## Solving for the biaxial strain in the (010) plane at which Mg3AsP (Pmm2) reaches a target volume per atom

The target is a volume per atom of 21.652 Å³ for Mg3AsP (Pmm2), within 0.100 Å³. The setting to vary is the biaxial strain in the (010) plane. Each run uses LDA in SIESTA 5.4.2. The available settings are -3, -1.5, 0, +1.5 and +3 %. No others can be used.

First run: at +1.5 %, the value is 23.101 Å³. The value so far is too high. We know that stretching a crystal usually gives it more volume. The next setting is therefore −1.5 %. It gives 22.118 Å³. A linear estimate puts the target at about −2.9 %. The closest setting we can use is −3 %. This yields 21.634 Å³. This is within tolerance. The answer is −3 %, where the value is 21.634 Å³. The search used three runs.